Picking one of the crystals of four elements by its formation energy

The task is to find which of 14 crystals of four elements has a formation energy of -0.5652 eV/atom, within 0.0700 eV/atom. The formation energy is calculated one candidate at a time with r2SCAN in VASP 6.6.1.

From earlier calculations, the mean nearest-neighbour distance of each candidate is already known:

```
candidate,structure,mean nearest-neighbour distance (Å)
Ta3NbCN3,Cm,2.01
Al2InAsP2,P3m1,2.42
BaTiGaIr,F-43m,2.94
VCuBr2F,P2/m,2.33
Al6Sb2As3P,Pm,2.47
Ti3TaNbRu5,Pm,2.67
VInPb2O6,P4/mmm,2.10
Zn2CdHg3Te6,P3m1,2.75
Ta2Mo2Si7Ge,P4mm,2.62
Al3Ga3AsP5,P3m1,2.37
Be2SiSnSb4,I-4,2.52
SrMnCuAs2,I-4m2,2.66
Na2NbBiO6,Fm-3m,2.15
CuAgPdBi,F-43m,2.86
```

Among crystals of four elements, a larger mean nearest-neighbour distance has mostly gone with a higher formation energy in earlier results. I used that to guide the choice.

For the first run I took VInPb2O6, and the result is -1.7322 eV/atom. This is less than the target, which points toward a larger mean nearest-neighbour distance. Ta2Mo2Si7Ge, with 2.62 Å, gives -0.3629 eV/atom. A straight line through the last two results puts the target at a mean nearest-neighbour distance of about 2.54 Å. Of the crystals left, Be2SiSnSb4 comes nearest (2.52 Å), and it gives 0.0165 eV/atom. Against expectation, the result for Be2SiSnSb4 is further from the target. The mean nearest-neighbour distance is evidently not the whole story, so the search continues. To lower the result, VCuBr2F is taken next, with a smaller mean nearest-neighbour distance of 2.33 Å. It gives -1.2948 eV/atom. Drawing a straight line through the last two points, the target should lie near a mean nearest-neighbour distance of 2.44 Å. The closest remaining candidate is Al2InAsP2 at 2.42 Å, which gives -0.5637 eV/atom. That is close enough to -0.5652 eV/atom, so the search stops with this crystal.